The question is which of 13 sodium-doped crystals that contain oxygen has a maximum gap near the Fermi level of 3.071 eV within 0.080 eV. To answer it, we calculate the maximum gap near the Fermi level with PBEsol in the unnamed code, taking the candidates one by one.

The table below gives the change in volume per atom of every candidate, taken from earlier calculations.

```
candidate	crystal structure	defect	change in volume (%)
ZrO2	P2_1/c	Na-doped, cell of 24 atoms	2.23
SrTiO3	I4/mcm	Na-doped, cell of 40 atoms	-0.14
Ag3SO4F	P-43m	Na-doped, cell of 36 atoms	-0.46
SiO2	P3_221	Na-doped, cell of 27 atoms	6.90
Li2ScInO4	I-4m2	Na-doped, cell of 32 atoms	1.78
CaSc2O4	Cmcm	Na-doped, cell of 42 atoms	-0.03
Ca2Nb2O7	Fd-3m	Na-doped, cell of 44 atoms	0.09
HfO2	P2_1/c	Na-doped, cell of 24 atoms	2.51
Li7TaO6	R3	Na-doped, cell of 28 atoms	3.57
CaO2	C2/c	Na-doped, cell of 54 atoms	0.17
MgGeO3	R-3	Na-doped, cell of 40 atoms	1.62
SrO2	Cmcm	Na-doped, cell of 48 atoms	-0.40
CaGa2O4	spinel	Na-doped, cell of 28 atoms	-0.52
```

Among sodium-doped crystals that contain oxygen, a larger change in volume per atom has mostly gone together with a larger maximum gap near the Fermi level in earlier results. We use this trend to decide which candidate to try next. The first candidate is Na-doped MgGeO3, and the calculation gives a maximum gap near the Fermi level of 3.798 eV. Since the result is too high, Na-doped Ca2Nb2O7 comes next. Its change in volume per atom of 0.09 % is smaller. The calculation gives 2.084 eV. If we draw a straight line through the last two results, the target falls at a change in volume per atom of roughly 0.97 %. The closest remaining candidate is Na-doped CaO2, at 0.17 %, which yields 3.029 eV. Since this is within the tolerance of the target, this crystal is the one we were looking for.